## Finding the biaxial strain in the (0001) plane at which LaNi5 (P6/mmm) reaches a given volume per atom

At which biaxial strain in the (0001) plane does the volume per atom of LaNi5 (P6/mmm) come to 13.54 Å³, to within 0.03 Å³? We answer this question with PBEsol calculations in Quantum ESPRESSO. Calculations are available only at the following settings: -1.6, -0.8, 0, +0.8 and +1.6 %.

The calculation at +0.8 %, our starting point, gives 13.82 Å³.

Because stretching a crystal usually gives it more volume, a result that is too high tells us on which side of the current setting to look. The next run uses -0.8 % and yields 13.54 Å³.

This lies within the tolerance of the target, and the search ends here after two runs.